For ScAlN2 (Pna2_1), the thickness of a film with (010) faces required for a mean nearest-neighbour distance of 1.8523 Å within 0.0030 Å is located by successive PBEsol runs in the unnamed plane-wave code. Calculations are available only at the following settings: 3.4, 6.8, 10.3 and 13.7 Å.

The search starts at 10.3 Å, giving 1.9027 Å. This is above the target. A second run at 6.8 Å establishes the direction and gives 1.8877 Å. The target is not yet reached, though the direction is correct. At 3.4 Å the result is 1.8525 Å. This agrees with the target within the tolerance. The search ends after three runs.

The complete run sequence, in order of execution, is given below.

| thickness (Å) | mean nearest-neighbour distance (Å) |
|---|---|
| 10.3 | 1.9027 |
| 6.8 | 1.8877 |
| 3.4 | 1.8525 |